**A target mean nearest-neighbour distance for Ti2SiGe (Pmmm): search over the biaxial strain in the (001) plane**

The biaxial strain in the (001) plane is sought at which the mean nearest-neighbour distance of Ti2SiGe (Pmmm) reaches 2.622 Å, within 0.004 Å. This is answered by calculations with PBE in SIESTA. Runs are possible only at -1.5, -0.75, 0, +0.75 and +1.5 %.

At 0 %, a first value of 2.643 Å is obtained.

-1.5 % is chosen next. The reason is that the current value is too high and stretching a crystal usually moves its atoms apart. The run at -1.5 % gives 2.603 Å.

A straight line through the last two runs reaches the target at about -0.79 %. The nearest available setting is -0.75 %. It gives 2.623 Å.

The target of 2.622 Å is met at -0.75 %, with 2.623 Å. All together, three runs were needed.

The following table shows all runs described so far. Earlier runs are placed first.

```json
[
  {"strain (%)": 0, "mean nearest-neighbour distance (Å)": 2.643},
  {"strain (%)": -1.5, "mean nearest-neighbour distance (Å)": 2.603},
  {"strain (%)": -0.75, "mean nearest-neighbour distance (Å)": 2.623}
]
```